Let's find which strain along [0001] under uniaxial stress brings the density of Ga3AlAs4 (P3m1) to 4.72 g/cm³, within 0.01 g/cm³. The calculations use PBE in VASP 6.6.1. The set of possible runs is limited to -1.5, -0.75, 0, +0.75 and +1.5 %.

At 0 %, the first calculation comes out at 4.69 g/cm³. The current value is too low. It is known that stretching a crystal usually lowers its density. Following that, the next setting is −1.5 %, with a result of 4.74 g/cm³. Using a straight line through the two latest runs, we'd expect the target at about −0.90 %. We run the nearest setting, −0.75 %, and get 4.72 g/cm³. That is within the tolerance, so the search ends here, after three runs.